The share of Cd replaced by Ag is varied until the lattice parameter a of Cd (fcc), calculated with r2SCAN in VASP 6.6.1, lies within 0.020 Å of 4.360 Å. The choice is limited to 0, 12.5, 75 and 100 %, since runs are possible only there.

The search starts at 75 %, which gives 4.159 Å. The result lies below the target, and one run cannot tell which way to move. Trying 0 % gives 4.432 Å.

A linear estimate from the last two runs puts the target near 20 %. The closest available setting is 12.5 %, which gives 4.369 Å. The search therefore ends, since the result is within the tolerance.